To find the strain along [1-100] under uniaxial stress at which BN (P6_3/mmc) has a volume per atom of 8.568 Å³ (within 0.010 Å³), I ran a series of r2SCAN+rVV10 calculations in VASP 6.6.1. No settings other than -3.6, -2.4, -1.2 and 0 % can be used for the runs.

At 0 %, the calculation gives 8.847 Å³. Because stretching a crystal usually gives it more volume, and the current value is too high, the appropriate next step is −1.2 %. The run there gives 8.757 Å³.

Drawing a straight line through the two most recent points puts the target near −3.7 %, so the next run is at −3.6 %, the closest setting available, and it yields 8.572 Å³. This meets the target within the tolerance. The search is complete after three runs.

For completeness, the runs are listed here in the order in which they were done.

| strain (%) | volume per atom (Å³) |
|---|---|
| 0 | 8.847 |
| −1.2 | 8.757 |
| −3.6 | 8.572 |